The question is which strain along [110] under uniaxial stress brings the band gap of BeO (P4_2/mnm) to 10.54 eV, within 0.01 eV. Calculations with MN15 in VASP answer it. The set of possible settings is limited to -2, -1, 0, +1 and +2 %.

Starting at 0 % yields 10.71 eV.

The value exceeds the target. One run cannot show which way to go. A second run at −2 % gives 10.76 eV.

Wrong direction. The next setting, +1 %, lies on the other side. It yields 10.63 eV.

Fitting a straight line to the last two points puts the target at about +3.1 %. The run at +2 %, the nearest option, gives 10.54 eV.

This is close enough to 10.54 eV. The search is complete.